Target density of Ge2SiN4 (Pm): determination of the strain along [010] under uniaxial stress

Target: a density of 4.80 g/cm³ for Ge2SiN4 (Pm), within 0.01 g/cm³, set by strain along [010] under uniaxial stress. Runs use LDA in CP2K 2026.2. Runs can be performed at -2, -1, 0, +1 and +2 % and at no other setting.

Starting at −2 % gives 4.87 g/cm³. So far the value is too high, and stretching a crystal usually lowers its density. This points to 0 %, which gives 4.80 g/cm³. The target 4.80 g/cm³ is met within the tolerance, which ends the search after two runs.